Among 13 crystals that contain nitrogen, one with a band gap of 1.30 eV ± 0.08 eV is sought. Each candidate is calculated in turn, using revPBE in GPAW 26.7.0. Before these calculations, all structures had been relaxed with PBE.

Known mean atomic mass for all candidates:

```
candidate            mean atomic mass (u)
GaAlN2 (I4_1/amd)                   31.18
Ta2NbCN2 (Amm2)                     82.47
Ga4BiN3 (P-4m2)                     66.24
InAlN2 (I4_1/amd)                   42.45
Nb3AlN4 (Pm-3m)                     45.22
Y2Sc4AlN7 (C2/m)                    34.48
Sc2Al2InN5 (C2/m)                   32.87
YScAl2Ga4N8 (I-4m2)                 36.17
AlInN2O8 (C2)                       24.82
Sc4Al3N7 (C2/m)                     25.63
ScGaIn2N4 (Cmmm)                    50.04
Ga4AsN3 (Cm)                        49.48
GaIn2As2N (I-4m2)                   77.20
```

The choice relies on earlier results for crystals that contain nitrogen: where the mean atomic mass is higher, the band gap is mostly smaller.

1. The search begins with ScGaIn2N4, which gives 0.49 eV.
2. The value is too low. Y2Sc4AlN7, with a lower mean atomic mass of 34.48 u, comes next and gives 0.28 eV.
3. Against the rule of thumb, Y2Sc4AlN7 lies further from the target. So mean atomic mass does not decide alone. The search goes on. A candidate with a lower mean atomic mass should bring the value up. The next one is AlInN2O8, whose mean atomic mass is 24.82 u, and it gives 3.18 eV.
4. From a straight line through the last two points, the target corresponds to a mean atomic mass of about 31.08 u. GaAlN2, at 31.18 u, comes nearest among those left and yields 1.99 eV.
5. Too high. Next is Sc2Al2InN5, with the higher mean atomic mass of 32.87 u, giving 1.25 eV.

This is the crystal that was sought. The search ends.